# A crystal with the wanted formation energy, picked from crystals that contain tungsten

Looking for a formation energy of -0.242 eV/atom within 0.030 eV/atom among 11 crystals that contain tungsten, calculating one candidate at a time with r2SCAN+rVV10 in VASP 6.6.1.

Known mean atomic mass values for the candidates:

| candidate | structure | mean atomic mass (u) |
|---|---|---|
| WMoTe4 | Cm | 132 |
| GaIn7WSe7 | P3m1 | 101 |
| Re2WTe2Se2S2 | P3m1 | 115 |
| WMoTe4 | Cmm2 | 132 |
| Re3WTe7S | Pm | 139 |
| PtWSe2S2 | C2/m | 100 |
| ReW2 | Fmmm | 185 |
| W4TeSe3S4 | Pm | 102 |
| NbWMo2Se8 | P-6m2 | 92 |
| WSnS4 | P2/m | 72 |
| Hg2WO4 | C2/c | 93 |

Earlier results for crystals that contain tungsten show that those with a higher mean atomic mass mostly have a higher formation energy, which helps pick the next candidate. Run 1 is Hg2WO4, and the formation energy comes out as -1.509 eV/atom. Too low, so we chose ReW2, with a higher mean atomic mass of 185 u. It gives 0.069 eV/atom. The last result is above the target, so the search moves to a lower mean atomic mass. Re3WTe7S, with 139 u, gives -0.070 eV/atom. Since the value exceeds the target, the next candidate is WMoTe4 (Cmm2), whose mean atomic mass is lower at 132 u. Its result is -0.182 eV/atom. Too high, so we chose Re2WTe2Se2S2, with a lower mean atomic mass of 115 u. It gives -0.245 eV/atom. This is the crystal we were looking for, found after five runs.